Here 9 crystals that contain nitrogen are screened for a shear modulus of 140 GPa, with a tolerance of 4 GPa, by calculating one candidate after the other with PET-OMat-S in UPET. For each candidate, the formation energy is known from previous calculations and is shown below.

\begin{tabular}{lrr}
\hline
candidate & structure & formation energy (eV/atom) \\
\hline
TaMo5N6 & Cm & -0.54 \\
Sc2ZrN3 & Immm & -1.97 \\
ZrSi2GeSn2N8 & Pm & -0.44 \\
ZrTi2N3 & Cmmm & -1.73 \\
Hf3CN & R-3 & -1.11 \\
TiCr3N4 & Pm-3m & -0.78 \\
YScAlN3 & Pmmm & -1.46 \\
Sc2AlN3 & P2\_1/m & -1.66 \\
TiZnIn2N4 & P-6m2 & -0.27 \\
\hline
\end{tabular}

In earlier results for crystals that contain nitrogen, those with a higher formation energy have mostly had a lower shear modulus, and this guides the choice here.

Sc2ZrN3 was calculated first and gives a shear modulus of 154 GPa. The result is too high, so a crystal whose formation energy is higher comes next. That is Sc2AlN3 (-1.66 eV/atom), which gives 139 GPa. That does it: Sc2AlN3 gives 139 GPa, found in two runs.